Using PBE in GPAW 26.7.0, we calculate the formation energy of 12 crystals that contain cobalt one after the other until one of them comes within 0.02 eV/atom of 0.44 eV/atom. For each candidate, the mean nearest-neighbour distance from earlier calculations is listed here.

```
candidate  structure  mean nearest-neighbour distance (Å)
Sr2CoIrO6       I4/m                                 2.10
CoCu            P3m1                                 2.49
GaCo2As         P2_1                                 2.35
HfTaGaCo3      P-6m2                                 2.53
ZnCo3N         Pm-3m                                 2.03
CoNiSi2       Pmn2_1                                 2.28
TiCo4Mo        F-43m                                 2.47
FeCo2Si      Heusler                                 2.44
FeCoNi2B2       Fmm2                                 2.13
Co3Pd          P-6m2                                 2.50
FeCoNi          I4mm                                 2.49
CoAg            R-3m                                 2.71
```

In crystals that contain cobalt, as earlier results show, the formation energy is mostly higher when the mean nearest-neighbour distance is larger. This served as our guide in the search.

First we calculate Sr2CoIrO6 and obtain −1.67 eV/atom.

Too low, so we move to a larger mean nearest-neighbour distance. The candidate CoAg has 2.71 Å and gives 0.43 eV/atom.

This is within the tolerance of the target value, so this crystal is the one we wanted and no further candidates need to be checked.